**Matching a desired maximum zone-centre phonon frequency without LO shift within crystals of space group Amm2**

A crystal with a maximum zone-centre phonon frequency without LO shift of 317 cm⁻¹, within 20 cm⁻¹, is sought among 10 crystals of space group Amm2. One candidate at a time is calculated with PBE in the unnamed code.

Earlier calculations provide the volume per atom for every candidate. The following table collects these values.

```
candidate,volume per atom (Å³)
KLuTi2O6,12.2
In4SbAsP2,29.6
KNbO3,13.5
Al4SbAsP2,23.6
TaAlPb2O6,12.6
KLiAu2S2,26.6
Ba2VSbO6,24.5
NaLuTi2O6,11.9
YTaPb2O6,16.2
Ga4SbAsP2,23.7
```

For crystals of space group Amm2, earlier results link the volume per atom to the maximum zone-centre phonon frequency without LO shift. Those with a larger volume per atom mostly have a lower maximum zone-centre phonon frequency without LO shift. The search makes use of this trend. The search starts with YTaPb2O6, which gives 768 cm⁻¹. The result is above the target. A larger volume per atom is chosen next: In4SbAsP2, with 29.6 Å³, which gives 283 cm⁻¹. A straight line through the last two results puts the target at a volume per atom of about 28.7 Å³. Of the remaining candidates, KLiAu2S2 comes nearest, with 26.6 Å³. It gives 322 cm⁻¹. The result agrees with the target of 317 cm⁻¹ within the tolerance. This crystal is the one looked for.